Finding the pressure that gives Sr2PtTeO6 (I4/m) a chosen mean nearest-neighbour distance

Wanted is the pressure at which the mean nearest-neighbour distance of Sr2PtTeO6 (I4/m) comes to 2.1575 Å, give or take 0.0010 Å. The answer comes from calculations with PET-MAD-S 1.6 in UPET. Results can be obtained at 0, 2, 4 and 6 GPa only.

The search begins at 0 GPa, which gives 2.1669 Å. So far the value is too high. It is known that pressure usually brings the atoms closer together. This points to 4 GPa as the next setting. The result is 2.1495 Å. A straight line through the last two runs reaches the target near 2.2 GPa. The nearest available setting is 2 GPa, which gives 2.1580 Å. This is within the tolerance. The search ends.